Which of 12 crystals of space group Cmmm has a density of 5.5 g/cm³, within 0.4 g/cm³? The density is calculated for one candidate at a time with PET-OMat-S in UPET. For all candidates, the mean atomic mass is known beforehand:

| candidate | mean atomic mass (u) |
|---|---|
| TiMoN | 52.61 |
| FeNiPdPt | 104.01 |
| Al3NiRu2 | 56.96 |
| Mn3Co2RuGe6 | 68.29 |
| TaV4FeO12 | 35.14 |
| FeCo | 57.39 |
| MgNiF4 | 26.50 |
| BaNi3O4 | 47.18 |
| Li2MnCl4 | 30.09 |
| ZnAg3 | 97.25 |
| MnCr2Ni2Pt3 | 107.69 |
| MoTe3O12 | 41.92 |

Among crystals of space group Cmmm, a higher mean atomic mass mostly goes with a higher density, according to earlier results. The search uses this.

First calculated: Al3NiRu2, at 7.2 g/cm³. This is too high, so the next candidate has a lower mean atomic mass: MoTe3O12, with 41.92 u. It gives 5.0 g/cm³. Joining the last two results by a straight line, the target corresponds to a mean atomic mass near 45.34 u. Next is BaNi3O4, at 47.18 u, giving 5.2 g/cm³. This is the crystal that was looked for, after three runs.